Screening crystals that contain molybdenum by their formation energy

The target is a formation energy of −0.39 eV/atom, with a tolerance of 0.05 eV/atom. There are 11 crystals that contain molybdenum to choose from. We calculate them one at a time, with PET-OMat-S in UPET 0.3.1. For each candidate, the mean nearest-neighbour distance has been calculated before. These values are collected below.

```
candidate   structure  mean nearest-neighbour distance (Å)
MoSiGe           I4mm                                 2.64
ZrTiMoN3         P3m1                                 2.17
GaMo3           Pm-3n                                 2.55
HfTiMo2Si4       C2/m                                 2.54
TiMoN2             Cc                                 2.13
MoAs        NiAs type                                 2.57
TiNbMo2          C2/m                                 2.72
Hf2VMoN4         P4mm                                 2.09
NbWMo2           Imm2                                 2.76
WMo3N2           C2/m                                 2.11
ZrNb2MoN4          Cm                                 2.22
```

The mean nearest-neighbour distance is a good guide here. For crystals that contain molybdenum, earlier results show that a larger mean nearest-neighbour distance mostly means a higher formation energy. We choose candidates with this in mind. Our first choice is Hf2VMoN4. For it we obtain −1.20 eV/atom. The value lies below the target. The next candidate should have a larger mean nearest-neighbour distance. HfTiMo2Si4 has 2.54 Å, and it gives −0.36 eV/atom. This crystal is the one we wanted. The search ends after two runs.